## A target effective electron mass and where to find it among crystals of space group C2

The goal is an effective electron mass of 0.236 mₑ, within 0.030 mₑ, found among 13 crystals of space group C2. The effective electron mass of each candidate is calculated in turn with r2SCAN in GPAW 26.7.0. Here is the band gap of each candidate, from earlier calculations.

```
candidate      band gap (eV)
MgZn5Al4N8              1.73
TiSn3Se2S6              0.50
Rb3NaH4                 3.29
MgZnCd2Hg2Te6           0.90
LaLuSi2O7               5.30
Si5Ge7                  1.03
Zn4Hg2Te4SeS            0.70
AlAgTeS                 1.55
Si8Ge7C                 0.60
ZnGe3O7                 2.95
Ta2Pb3O8                3.45
Ga3InCd2S8              1.52
Zr3Si3N8                1.94
```

The choice is guided by earlier results for crystals of space group C2. There, crystals with a larger band gap mostly had a larger effective electron mass.

First up is LaLuSi2O7, with an effective electron mass of 0.566 mₑ. The result is too high. We move to Rb3NaH4, whose band gap is smaller at 3.29 eV, and get 0.526 mₑ. That is above the target. A crystal with a smaller band gap should help, so AlAgTeS (1.55 eV) is next, giving 0.209 mₑ. Found it after three runs. The search ends.